**The density of crystals that contain germanium: a search for a given value**

Among 10 crystals that contain germanium, a crystal with a density of 6.59 g/cm³ within 0.20 g/cm³ is sought. The candidates are calculated one after another with PET-MAD-S 1.6 in UPET.

Each candidate's mean atomic mass, already known, is given in the table below.

```
candidate,structure,mean atomic mass (u)
GeSb2Te2Se2,I-4m2,104
K2GeSnCl6,P4/mmm,48
Si2Ge3Sn,Imm2,65
Ge2Sn2Te3Se,Cm,106
Si3GeSnC3,Pm,39
Mo2SiGe3,Amm2,73
HgGeN2,P3m1,75
Ge2Pb2TeSe3,Cm,116
WSiGeO6,P2,42
Ba6GeTeN2,P-6m2,105
```

For crystals that contain germanium, it is known from earlier results that the density is mostly higher where the mean atomic mass is higher. This relation served as a guide in the search.

The first candidate is GeSb2Te2Se2, for which a density of 5.85 g/cm³ is obtained.

To raise the result, a crystal with a higher mean atomic mass is selected: Ge2Pb2TeSe3 (116 u). Its calculation yields 6.48 g/cm³.

This crystal meets the target within the tolerance and is thus the one being looked for.